What thickness of a film with (11-20) faces brings the mean nearest-neighbour distance of ZnCdTe2 (P3m1) to 2.6361 Å, within 0.0009 Å? This was settled by calculations with PET-OMAD-S, using UPET 0.3.1. Calculations are restricted to the settings 6.6, 8.8, 11 and 13.3 Å, and no others can be run.

A value of 2.6547 Å was obtained from the first run, at 13.3 Å. Since the first run already used an extreme setting and its value came out too high, the search could only continue in one direction. The next run was made at 11 Å, which gave 2.6503 Å. The step brought the value closer, but not close enough, so 8.8 Å was tried next, further in the same direction. It gave 2.6418 Å. The last step went the right way but not far enough, so 6.6 Å, further on, was run next. It gave 2.6365 Å. The target of 2.6361 Å is met within the tolerance, so no further runs were needed.